Crystals that contain tantalum: screening by Young's modulus

For 10 crystals that contain tantalum, the Young's modulus is not yet known. The crystal that reaches 184.56 GPa, within 8.00 GPa, is located by calculating the candidates successively with PET-OMat-S in UPET. The table below gives, for each candidate, the formation energy obtained in earlier calculations.

```json
[
  {"candidate": "Ta3Nb3C4N2 (C2)", "formation energy (eV/atom)": -0.51},
  {"candidate": "Hf2TaSiC2 (P3m1)", "formation energy (eV/atom)": -0.81},
  {"candidate": "TaNbMo2 (Heusler)", "formation energy (eV/atom)": -0.14},
  {"candidate": "Ta2SiGe (Pmc2_1)", "formation energy (eV/atom)": -0.22},
  {"candidate": "Hf3TaSi8 (C222)", "formation energy (eV/atom)": -0.47},
  {"candidate": "Ta3Cr3N4 (P4mm)", "formation energy (eV/atom)": -0.75},
  {"candidate": "TaNbW2 (P4mm)", "formation energy (eV/atom)": -0.05},
  {"candidate": "TaNb7C2N2 (Pm)", "formation energy (eV/atom)": -0.67},
  {"candidate": "Ta2Al5Rh (P4/mmm)", "formation energy (eV/atom)": -0.27},
  {"candidate": "Ti2TaNbAl4Ru8 (I4/mmm)", "formation energy (eV/atom)": -0.72}
]
```

The choice follows a trend seen in earlier results for crystals that contain tantalum, in which a higher formation energy mostly goes with a lower Young's modulus.

1. Hf2TaSiC2 is calculated first and gives 304.18 GPa.
2. This is too high, so a crystal with a higher formation energy is taken next: Hf3TaSi8, whose formation energy is -0.47 eV/atom. It gives 243.64 GPa.
3. Drawing a straight line through the last two points, one expects the target at a formation energy of roughly -0.14 eV/atom. TaNbMo2, with -0.14 eV/atom, lies nearest to this and yields 157.92 GPa.
4. A straight line through the preceding two results points to a formation energy of about -0.24 eV/atom. The candidate nearest this value is Ta2SiGe (-0.22 eV/atom), for which 179.58 GPa is obtained.

The search thus ends with this crystal, whose value matches the target of 184.56 GPa within the tolerance.